The search covers 13 films with (110) faces, with the aim of finding a minimum direct gap of 4.3 eV (tolerance 0.1 eV). Candidates were calculated one after another with PBEsol in VASP. For each candidate, the mean nearest-neighbour distance is available from earlier calculations and is given in the following table.

```
candidate      crystal structure                    film  mean nearest-neighbour distance (Å)
LiInO2(110)             I4_1/amd                   4.6 Å                                2.023
ZrSiSeO3(110)                  –  9 Å, Se at the surface                                1.824
YVO4(110)               I4_1/amd                  10.0 Å                                1.801
HfSiO4(110)             I4_1/amd                   7.0 Å                                1.722
CdS(110)                       –  10 Å, S at the surface                                2.484
HfO2(110)               I4_1/amd                   4.2 Å                                1.950
SnS2(110)                  I-42d                  12.2 Å                                2.362
InAgS2(110)                I-42d                   8.2 Å                                2.431
HgTe(110)            zinc blende                  11.5 Å                                2.780
SnS(110)                    Pnma                   7.5 Å                                2.602
AlP(110)             zinc blende                  15.5 Å                                2.350
CdTe(110)                      –  9 Å, Te at the surface                                2.768
Ba2YNbO6(110)                  –   9 Å, O at the surface                                2.142
```

For films with (110) faces, earlier results indicate that the minimum direct gap tends to be smaller when the mean nearest-neighbour distance is larger. This was used to select the next candidate. For CdS(110), the first candidate, the calculated minimum direct gap is 1.5 eV. To raise the result, a candidate with a smaller mean nearest-neighbour distance was selected: HfSiO4(110), with 1.722 Å. It gives 4.3 eV. The result matches the target of 4.3 eV within the tolerance, so this is the crystal sought.